## Screening crystals that contain oxygen for density

Exercise: which of 14 crystals that contain oxygen has a density of 6.0 g/cm³, within 0.2 g/cm³? The density is calculated one candidate at a time with BLYP in SIESTA. Known values of the mean atomic mass for the candidates are as follows.

\begin{tabular}{lr}
\hline
candidate & mean atomic mass (u) \\
\hline
Li3TaO4 (Pmn2\_1) & 33.2 \\
MgTi2O5 (Cmc2\_1) & 25.0 \\
AlGa2In3Cu6O12 (P-31m) & 45.2 \\
LuTaO4 (P2/c) & 70.0 \\
ZrHfO4 (Cmmm) & 55.6 \\
ZrHClO (Pmm2) & 35.9 \\
Hf3SiO8 (Cmmm) & 57.6 \\
ZrHfPb2O6 (P4mm) & 78.0 \\
ZrHfO4 (P-4m2) & 55.6 \\
HfO2 (I4\_1/amd) & 70.2 \\
Sr2ZrO4 (I4/mmm) & 47.2 \\
MgZn2O3 (P3m1) & 33.8 \\
Sr3MgO (Pm-3m) & 60.6 \\
NaTaO3 (cubic perovskite) & 50.4 \\
\hline
\end{tabular}

Earlier results for crystals that contain oxygen show that those with a higher mean atomic mass mostly have a higher density. This guides the choice of the next candidate.

1. The first candidate is Sr2ZrO4. Its density comes out as 4.8 g/cm³.
2. The result falls short of the target. We therefore choose Hf3SiO8, whose mean atomic mass is higher (57.6 u), and obtain 8.1 g/cm³.
3. A linear estimate based on the last two runs points to a mean atomic mass of about 51.0 u. NaTaO3, at 50.4 u, is the nearest remaining choice and gives 6.5 g/cm³.

Result: no crystal found. The target was 6.0 g/cm³, and by the guiding rule the mean atomic mass of a suitable crystal should lie between 47.2 u and 50.4 u. None of the candidates not yet tried has mean atomic mass in this interval. The nearest value obtained was 6.5 g/cm³, for NaTaO3.